# How the pressure controls the change in volume per atom of CoGe (P2_13)

In this exercise we ask at which pressure the change in volume per atom of CoGe (P2_13) reaches -3.928 %, within 0.100 %. We answer the question with r2SCAN calculations in VASP 6.6.1. For this task, the runs have been set up at 2, 4, 6 and 8 GPa and at no other settings.

We begin with a run at 6 GPa, which gives -3.055 %. This is too high, and from a single run we cannot tell which way to go, so we make a second run at 4 GPa. It gives -2.106 %. The linear estimate based on the last two runs is about 7.8 GPa. Since 8 GPa is the nearest setting we have, we run there and find -3.945 %. At 8 GPa the result of -3.945 % lies within the tolerance, and after three runs the search is complete.